This search looks for a crystal with a maximum zone-centre phonon frequency without LO shift of 424.7 cm⁻¹, within 20.0 cm⁻¹, among 12 crystals that contain antimony. Each candidate in turn gets a PET-MAD-S 1.6+D3(BJ) calculation in UPET 0.3.1. The following table lists the volume per atom for each candidate, taken from earlier calculations.

```
candidate      structure  volume per atom (Å³)
Al2GaIn2Sb5         Imm2                30.949
GaSb         zinc blende                28.414
KLiSb2F12           R-3m                17.920
In4SbAs2P             Cm                28.777
CaAlSbO           P6_3mc                20.950
Al4SbAs2P             Cm                23.473
InSb         zinc blende                34.423
Al4SbAs3           P-43m                24.137
Sb4Te3Se3         Pmn2_1                30.566
Bi2Sb2Te3S3           Pm                29.556
SbP5                  Cm                21.364
K5AuSbP           P6_3mc                34.908
```

Among crystals that contain antimony, a larger volume per atom mostly goes with a lower maximum zone-centre phonon frequency without LO shift, according to earlier results. The search uses this to choose among the candidates.

1. A calculation on K5AuSbP opens the search and returns 339.0 cm⁻¹.
2. Too low, so we turn to Al2GaIn2Sb5, whose volume per atom of 30.949 Å³ is smaller. It gives 314.6 cm⁻¹.
3. Contrary to the rule of thumb, Al2GaIn2Sb5 lands further from the target, which shows that the volume per atom is not the only factor. We continue. Since the value is too low, the next choice is In4SbAs2P, with a smaller volume per atom of 28.777 Å³. The calculation returns 305.9 cm⁻¹.
4. With In4SbAs2P, the result moves the wrong way despite the rule of thumb. Other factors besides the volume per atom matter, and the search goes on. To bring the result up toward the target, we choose a smaller volume per atom: Al4SbAs2P with 23.473 Å³, giving 413.1 cm⁻¹.

The search therefore ends with this crystal as the one sought.